We have 15 crystals that contain gallium and want the one with a phonon-limited electron mobility at 300 K of 1261.48 cm²/(V s), allowing 200.00 cm²/(V s). The phonon-limited electron mobility at 300 K is calculated with r2SCAN in VASP 6.6.1 for one candidate at a time. Mobilities combine HSE06 bands (VASP) with GGA electron–phonon couplings (Quantum ESPRESSO). For each candidate, the effective electron mass is known from earlier calculations, as shown in the table.

| candidate | electron mass (mₑ) |
|---|---|
| Sc2AlGaN4 (P3m1) | 0.299 |
| GaN (zinc blende) | 0.171 |
| AlGa2InP4 (Amm2) | 0.206 |
| MgGaInO4 (R3m) | 0.268 |
| AlGa2As3 (I-4m2) | 0.083 |
| LiGaC (half-Heusler) | 0.293 |
| Ga2BP3 (I-4m2) | 0.345 |
| Al2GaBiAs2 (I-4m2) | 0.054 |
| Ga3BP2N2 (P-4m2) | 0.185 |
| AlGa2As3 (P3m1) | 0.076 |
| AlGa2P3 (P3m1) | 0.378 |
| GaB2SbP2 (P3m1) | 0.332 |
| GaAl3N4 (P-43m) | 0.447 |
| GaInP2 (P-4m2) | 0.109 |
| Ga2Se2S (Cm) | 0.198 |

We pick candidates with one trend in mind. In earlier results for crystals that contain gallium, a larger effective electron mass mostly came with a lower phonon-limited electron mobility at 300 K.

For GaN, our first candidate, the calculation gives 2088.63 cm²/(V s). Too high. Next is Ga2Se2S, whose effective electron mass is larger, at 0.198 mₑ. Its result is 357.88 cm²/(V s). From a linear estimate based on the last two runs, the target should lie at an effective electron mass near 0.184 mₑ. The closest candidate left is Ga3BP2N2, with 0.185 mₑ. Its result is 1203.89 cm²/(V s). We are within the tolerance now, so the search stops here with this crystal after three runs.